The target is a volume per atom of 12.88 Å³ for MgHf2O5 (Cmcm), within 0.03 Å³, and the setting to find is the pressure. The runs used MACE-MPA-0 in MACE. The setup allows runs at 0, 2.5, 5 and 7.5 GPa and at no other settings.

Starting at 0 GPa gives 13.57 Å³. The value so far is too high. Since pressure lowers the volume per atom, the next run was 2.5 GPa, which gave 13.32 Å³. Drawing a straight line through the last two results puts the target near 6.9 GPa. I ran the nearest setting, 7.5 GPa, and got 12.90 Å³. This lies within the tolerance of the target, which ends the search.